Using r2SCAN+rVV10 in the unnamed code, we calculate the elastic constant C12 of 10 crystals of three elements one at a time until we find one that reaches 130.48 GPa within 4.00 GPa.

The table below gives the formation energy of every candidate, taken from earlier calculations.

| candidate | structure | formation energy (eV/atom) |
|---|---|---|
| WMoSe4 | P-6m2 | −0.6852 |
| Hf2SeS3 | P3m1 | −1.7962 |
| YAlO3 | cubic perovskite | −3.6010 |
| Ga2TeSe | P6_3mc | −0.5130 |
| Ga2CoS4 | P-3m1 | −0.7674 |
| BaPbO2 | R-3m | −1.6153 |
| Yb3SnO | Pm-3m | −1.8375 |
| PbTiO3 | cubic perovskite | −2.5894 |
| SiGeS4 | P-4m2 | −0.6062 |
| SrTiO3 | cubic perovskite | −3.5319 |

Since earlier results for crystals of three elements mostly pair a higher formation energy with a lower elastic constant C12, we can use the formation energy to steer the search among these candidates.

Our first choice is SiGeS4, for which we obtain −5.19 GPa. To raise the result, a candidate with a lower formation energy is selected: YAlO3 (−3.6010 eV/atom), giving 129.34 GPa. With this result inside the tolerance, we have found the crystal we were looking for.